Search among crystals of three elements for a target band gap

It is to be determined which of 15 crystals of three elements reaches a band gap of 6.44 eV, with a tolerance of 0.20 eV. The calculations are run one candidate at a time in VASP, with PBE0. Prior to these calculations, the structures were relaxed with PBE.

The table below gives the known mean atomic mass of every candidate.

```
candidate	mean atomic mass (u)
Al5GaN6 (Cm)	24
ZnCdO2 (P3m1)	52
In2SbP (P-4m2)	96
Mg2Ge3O8 (P6_3mc)	30
Ga2InP3 (P3m1)	58
Ga4SbAs3 (P-43m)	78
HfGe2N4 (P2_1/m)	54
NbSbO5 (Cc)	42
HfPbO3 (cubic perovskite)	87
TiSiO4 (F-43m)	23
K2NiF4 (I4/mmm)	30
ScHF2 (P4/mmm)	21
ZrHfO4 (P-4m2)	56
TiSnS4 (I-4m2)	49
LaY3O6 (Pm)	50
```

Among crystals of three elements, a higher mean atomic mass has mostly been found together with a smaller band gap in earlier results. The choice of the next candidate was guided by this. For HfGe2N4, the first candidate, a band gap of 3.59 eV is calculated. The value lies below the target, and a candidate with a lower mean atomic mass is taken: TiSiO4 (23 u), which gives 6.43 eV. With this, the sought crystal is found, and no further candidates were calculated.